Matching a set electronic permittivity within a group of crystals of space group P4/mmm that contain fluorine

An electronic permittivity of 2.234, within 0.030, is sought among 12 crystals of space group P4/mmm that contain fluorine. Candidates are calculated one after another with PBE in Quantum ESPRESSO. Earlier calculations give the minimum direct gap of each candidate. The table below lists them.

| candidate | minimum direct gap (eV) |
|---|---|
| CsAgF2 | 1.9 |
| SrCaF4 | 6.8 |
| CaMgF4 | 6.3 |
| Cs2BrF | 4.4 |
| CaPbF4 | 4.8 |
| YHF2 | 4.1 |
| ScHF2 | 3.1 |
| BaSrF4 | 6.6 |
| CaCdF4 | 4.2 |
| CsRbF2 | 5.2 |
| Li2ClF | 6.6 |
| GaHF2 | 1.7 |

Earlier results for crystals of space group P4/mmm that contain fluorine suggest a rule. A larger minimum direct gap mostly comes with a lower electronic permittivity. Candidates were chosen with this in mind. The first calculation, for CsAgF2, gives 2.997. The result is too high. The next crystal, CaMgF4, has a larger minimum direct gap of 6.3 eV. It yields 2.227. This crystal is therefore the one sought.